We want the pressure at which AlGa2B3N6 (Amm2) has a lattice parameter b of 2.749 Å, give or take 0.002 Å. To find it we run PBE+D3(BJ) calculations with VASP. Keep in mind, though, that runs are possible at 0, 1.5, 3 and 6 GPa and nowhere in between.

Beginning at 0 GPa, the result is 2.779 Å. The value so far is too high, and since pressure usually shortens the lattice parameters, the next setting to try is 1.5 GPa, which gives 2.771 Å.

From the last two runs, a straight line suggests about 5.6 GPa. So 6 GPa is next, being the nearest we have, and it comes out at 2.748 Å. That is close enough, and with three runs made the search is finished.